At which biaxial strain in the (0001) plane does the mean nearest-neighbour distance of VSnSe4 (P3m1) reach 2.596 Å, within 0.001 Å? Calculations with PBE+D3(BJ) in VASP answer this. The available runs use -3, -2, -1 and 0 %, and nothing lies in between.

Starting at -3 %, we find 2.588 Å. So far the value is too low. We know that stretching a crystal usually moves its atoms apart. This points to -2 % as the next setting, and it yields 2.596 Å. The search ends here, since the result matches 2.596 Å within the tolerance.